Among 11 crystals that contain tin, one was sought with a minimum direct gap of 1.54 eV, within 0.04 eV. The LDA calculations, run in CP2K, took one candidate at a time. Before these calculations, the crystal structures had been relaxed with rev-vdW-DF2. For each candidate, the mean atomic mass was known beforehand:

| candidate | mean atomic mass (u) |
|---|---|
| MgSnO2 (P4/nmm) | 43.8 |
| GeSnO2 (Cm) | 55.8 |
| GeSnSe2 (Pmc2_1) | 87.3 |
| Sn2SbS2I3 (Cmcm) | 100.5 |
| ZnSn3O4 (P4mm) | 60.7 |
| Mg2CdSn5Se8 (Pm) | 86.6 |
| MgSnO2 (Aem2) | 43.8 |
| SnO (Cmce) | 67.4 |
| Sn2AsBr (Pmn2_1) | 98.1 |
| Mg2GeSnO4 (Cm) | 38.0 |
| GeSn3O4 (Cm) | 61.6 |

The choice of candidates drew on a pattern seen earlier in crystals that contain tin: where the mean atomic mass was higher, the minimum direct gap was mostly smaller. The first candidate was ZnSn3O4, with a minimum direct gap of 1.61 eV. Since the value was above the target, GeSn3O4 was tried next, with a higher mean atomic mass of 61.6 u. The result was 1.59 eV. That was too high, so the next candidate had a higher mean atomic mass: SnO, with 67.4 u. It gave 1.54 eV. That was close enough to 1.54 eV, so this crystal was the one the search had been looking for. It took three runs.